The task is to find, among 9 films that contain oxygen, one whose ionisation energy is 5.01 eV within 0.10 eV. Candidates are calculated one by one with PBEsol, using VASP.

As a starting point, the band gap of each candidate is taken from earlier calculations and shown in the table.

```
candidate          crystal structure                     film  band gap (eV)
CsRbO2(100)                     Imm2                    8.4 Å           1.03
NaNbO3(10-11)                    R-3                    4.4 Å           3.88
TaCrO4(100)                   Pmn2_1                    9.1 Å           0.28
ZrO2(100)                     Pca2_1                    5.3 Å           3.74
Mg4ZnO5(010)                    Immm                    4.2 Å           2.65
Sr2SO(11-20)                    R-3m                    5.9 Å           1.56
NaSbO3(11-20)                    R-3                   10.7 Å           2.06
Th5Si5Se4O16(110)                  –  13 Å, Se at the surface           1.60
Si6SeO11(10-11)                    –  14 Å, Se at the surface           1.36
```

For films that contain oxygen, earlier results link a larger band gap to a higher ionisation energy in most cases. The choice of the next candidate follows this rule. For NaNbO3(10-11), the first candidate, the calculation gives 6.52 eV. This is too high, so a crystal with a smaller band gap comes next: Mg4ZnO5(010), with 2.65 eV. It gives 5.05 eV. That matches the target of 5.01 eV within the tolerance, so this is the crystal that was looked for.